Searching crystals that contain manganese for a target net spin moment per atom

We calculate the net spin moment per atom of 10 crystals that contain manganese with vdW-DF-cx in VASP, one candidate at a time, until one comes within 0.04 μB of 0.93 μB. The table below lists the mean nearest-neighbour distance of each candidate, taken from earlier calculations.

| candidate | mean nearest-neighbour distance (Å) |
|---|---|
| MnCo3Ni3Pt (P-4m2) | 2.4863 |
| MnAl2 (fluorite) | 2.5365 |
| MnFe2Co2Ni7 (P-4m2) | 2.4490 |
| MnAl (CsCl type) | 2.5283 |
| MnCoIrSi (F-43m) | 2.5158 |
| TaMnAlRu (F-43m) | 2.6193 |
| MnFeCoNi (Pmmm) | 2.4472 |
| MnCoRuSi (F-43m) | 2.4842 |
| MnFe2Co (Pmmm) | 2.4195 |
| Mn2Fe4CoNi (Pmmm) | 2.4251 |

Earlier results for crystals that contain manganese show that those with a larger mean nearest-neighbour distance mostly have a smaller net spin moment per atom. This guides which candidate to try next.

To begin, we calculate MnFe2Co2Ni7 and obtain 1.32 μB.

We need to come down, so we try MnCo3Ni3Pt, whose mean nearest-neighbour distance of 2.4863 Å is larger. The calculation gives 1.14 μB.

A linear estimate from the last two results points to a mean nearest-neighbour distance of roughly 2.5298 Å. We take MnAl, at 2.5283 Å the nearest one left, and obtain 0.91 μB.

Since the value is within the tolerance, this is the crystal the search was meant to find.